The question is which of 9 crystals of four elements has a maximum zone-centre phonon frequency without LO shift of 374.8 cm⁻¹, within 9.0 cm⁻¹. The maximum zone-centre phonon frequency without LO shift is calculated for one candidate at a time with Stillinger-Weber in LAMMPS.

The mean nearest-neighbour distance of each candidate is known from earlier calculations and is listed below.

\begin{tabular}{lr}
\hline
candidate & mean nearest-neighbour distance (Å) \\
\hline
Zn2Hg3Se2S3 (Cm) & 2.432 \\
Cd2Hg2Te3Se (P3m1) & 2.736 \\
Hg5TeSe2S2 (Imm2) & 2.606 \\
CdHg3Te2Se2 (Pm) & 2.675 \\
Zn3Cd5SeS7 (R3m) & 2.432 \\
Cd3Hg2SeS4 (I-4m2) & 2.542 \\
Cd3Hg2Te3Se2 (R3m) & 2.700 \\
CdHg3TeS3 (P3m1) & 2.561 \\
CdHg2Te2Se (P3m1) & 2.715 \\
\hline
\end{tabular}

In earlier results for crystals of four elements, the mean nearest-neighbour distances and maximum zone-centre phonon frequencies without LO shift mostly move in opposite directions: a larger mean nearest-neighbour distance goes with a lower maximum zone-centre phonon frequency without LO shift. The search draws on this. The search starts with CdHg3TeS3, for which the calculation gives 359.3 cm⁻¹. Because the result lies below the target, the choice falls on a crystal with a smaller mean nearest-neighbour distance, namely Cd3Hg2SeS4 (2.542 Å). The calculated value is 378.2 cm⁻¹. The crystal thus meets the target of 374.8 cm⁻¹, and the search concludes.